Using GPAW with PBE, we locate the thickness of a film with (001) faces at which MgO (rock salt) reaches an electron affinity of 1.59 eV to within 0.01 eV. The available settings are limited to 4.2, 8.5, 12.7 and 17 Å.

The search begins at 4.2 Å, which gives 1.96 eV.

Since the first run starts from the edge of the range and gives too high a value, the search can only move one way. The run with 12.7 Å follows and gives 1.62 eV.

The value moves toward the target but does not reach it. We go further, to 17 Å, and obtain 1.59 eV.

This value is within the tolerance, which ends the search.